### Selecting from crystals of three elements by density

The question is this. Which of 9 crystals of three elements has a density of 3.6 g/cm³, within 0.1 g/cm³? The density is calculated for one candidate at a time, with LDA in GPAW. Below, the candidates appear with their known mean atomic mass.

| candidate | structure | mean atomic mass (u) |
|---|---|---|
| Cu8SeS7 | P3m1 | 51 |
| MgZnSn | half-Heusler | 69 |
| SnPbTe2 | Pmm2 | 145 |
| NbInO4 | P2/c | 45 |
| CaLiF3 | cubic perovskite | 21 |
| AlGa2Sb3 | P3m1 | 89 |
| LiNbO3 | R3c | 30 |
| Cd6TeSe5 | R3 | 100 |
| Li2ICl | R-3m | 44 |

Earlier results for crystals of three elements show a pattern. Those with a higher mean atomic mass mostly have a higher density. This guides the choice of candidates.

A first calculation, for SnPbTe2, gives a density of 7.7 g/cm³. The result lies above the target. We therefore turn to a crystal with a lower mean atomic mass: CaLiF3, at 21 u. Its value is 3.6 g/cm³. The result matches the target of 3.6 g/cm³. This crystal is the one sought.